### Identifying a crystal with the target formation energy among crystals that contain titanium

We search 12 crystals that contain titanium for a formation energy of -0.65 eV/atom, within 0.10 eV/atom, with one r2SCAN calculation in VASP 6.6.1 per candidate. Previously calculated mean nearest-neighbour distances of the candidates are given in the table below.

| candidate | structure | mean nearest-neighbour distance (Å) |
|---|---|---|
| Mg2TiGeO6 | C2/m | 1.9441 |
| HfTi2NbSi4 | Pmmm | 2.6192 |
| HfTiAl4O10 | Amm2 | 1.8632 |
| TiW3N4 | P3m1 | 1.9579 |
| HfTi7Si8 | Cm | 2.4832 |
| TiSn3Se8 | R-3m | 2.6485 |
| TiGaAu | half-Heusler | 2.6200 |
| CaLaTiFeO6 | F-43m | 2.0964 |
| ZrTiSn2O6 | P4mm | 2.0240 |
| TiNi3Ru3Mo | P4mm | 2.5615 |
| NaLaTi2O6 | Fm-3m | 2.0980 |
| SrLaTi2O6 | I-42m | 2.0973 |

For crystals that contain titanium, earlier results indicate that the formation energy is mostly higher where the mean nearest-neighbour distance is larger. This guides the choice. First, SrLaTi2O6 is calculated, giving -3.56 eV/atom. A larger mean nearest-neighbour distance should raise the result, so TiSn3Se8 (2.6485 Å) is calculated next, giving -0.59 eV/atom. This result is within tolerance of the target, so this is the crystal sought.